This search goes through 14 crystals of space group Pmma to find a mean nearest-neighbour distance of 1.914 Å within 0.030 Å. The calculations use PBEsol in the unnamed code, one candidate at a time. For all candidates, the mean atomic mass is known in advance, as listed below.

```
candidate	mean atomic mass (u)
BaSrTi2O6	41.7
Li2ZnAl	26.6
ZrTiTa2W2	144.8
Nb2Co2CuAg	79.2
MnPtTeSe	114.1
RuMo	98.5
LuYAl2O6	41.4
FeNi	57.3
ZnCuO2	40.2
ZrTiO4	33.8
NbPdSi2	63.9
ZrTaV4	79.3
WMoO6	47.0
AlCu	45.3
```

The choice of candidates is guided by earlier results for crystals of space group Pmma. In these, the mean nearest-neighbour distance is mostly larger when the mean atomic mass is higher. The first candidate is LuYAl2O6, with a mean nearest-neighbour distance of 1.949 Å. This result is too high, so the next candidate should have a lower mean atomic mass. It is ZnCuO2, with a mean atomic mass of 40.2 u, and gives 1.943 Å. This crystal is the one that was sought. Its value matches the target of 1.914 Å within the tolerance.